Using PBEsol+SOC in Elk, we search for the biaxial strain in the (001) plane at which CoNiSiSn (P4mm) has a Fermi velocity of 3.54 ×10⁵ m/s, to within 0.01 ×10⁵ m/s. Prior to these calculations, the structures were relaxed with LDA. Calculations are available only at -1.5, -1, -0.5 and 0 %.

We begin at 0 %, which gives 3.46 ×10⁵ m/s.

Starting from an extreme setting, the first run fell short of the target. With one side of the range excluded, -1 % was chosen next and gave 3.54 ×10⁵ m/s.

The target of 3.54 ×10⁵ m/s is thus met within the tolerance, and the search stops here.